At which pressure does the mean nearest-neighbour distance of Fe13Sn3 (Pm-3m) reach 2.454 Å, within 0.002 Å? I answer this with PBEsol calculations in VASP. The settings I can compute are limited to 0, 2.5, 5 and 10 GPa.

Starting at 0 GPa, I get 2.466 Å. So far the result is too high. Because pressure usually brings the atoms closer together, the next run used 5 GPa. It gives 2.446 Å. From a straight line through the last two points, the target lies at roughly 3.0 GPa. I use 2.5 GPa and get 2.455 Å. That is within the tolerance, so the search ends here.